Using PBEsol in GPAW 26.7.0, we search for the biaxial strain in the (0001) plane that brings the density of states near the Fermi level of AlInSbP (R3m) to 0.055 states/eV per atom, accepting any result within 0.002 states/eV per atom. We can run the calculation at -2.4, -1.2, 0, +1.2 and +2.4 %, but not at settings between these values.

A first run at 0 % yields 0.075 states/eV per atom. That is too high, and one run does not tell us which way to go, so we made a second run at -1.2 %. It gives 0.103 states/eV per atom. Drawing a straight line through the last two results puts the target at roughly +0.9 %. The next run was therefore at +1.2 %, the nearest available setting, and gives 0.060 states/eV per atom. Since the last step did not go far enough, the next setting is +2.4 %, further in the same direction, with a result of 0.055 states/eV per atom. The value is within the tolerance, and we stopped the search at this point, after four runs in total.